## Finding the right biaxial strain in the (100) plane for the density of Zr4HfN5 (I4/m)

Our aim was to tune the biaxial strain in the (100) plane until the density of Zr4HfN5 (I4/m) came within 0.020 g/cm³ of 7.885 g/cm³. All runs were done in SIESTA with revPBE. The calculations could be done at 0, +1.2, +2.4 and +3.6 % only.

We started at +1.2 % and got 8.177 g/cm³. So far the value is too high. We know that stretching a crystal usually lowers its density, so the next step was +3.6 %, which gave 7.893 g/cm³. We stopped here, since this result is within the tolerance. In total the search took two runs.